Screening crystals that contain indium by minimum direct gap

We search 8 crystals that contain indium for a minimum direct gap of 2.1 eV, within 0.1 eV, calculating one candidate at a time with LDA in SIESTA. We don't relax the structures in these runs. That step uses rev-vdW-DF2, a different method, and happens first. We start with what we have, the mean atomic mass of every candidate:

```
candidate	mean atomic mass (u)
AlIn3B2N6 (Amm2)	40
InB2N3 (R-3c)	30
In2PCl (P-6m2)	74
InB7N8 (Amm2)	19
InB5N6 (Cm)	21
In2Ge2O5 (P-3m1)	51
InB7N8 (Cmm2)	19
InAlN2 (Pmma)	42
```

Here the mean atomic mass helps us. For crystals that contain indium, earlier results show that a higher mean atomic mass mostly means a smaller minimum direct gap, so we pick candidates accordingly.

We begin with InB5N6 and get 2.8 eV.

That is too high, so we pick a crystal with a higher mean atomic mass: InB2N3, at 30 u, which gives 2.1 eV.

This crystal meets 2.1 eV, and we need to look no further.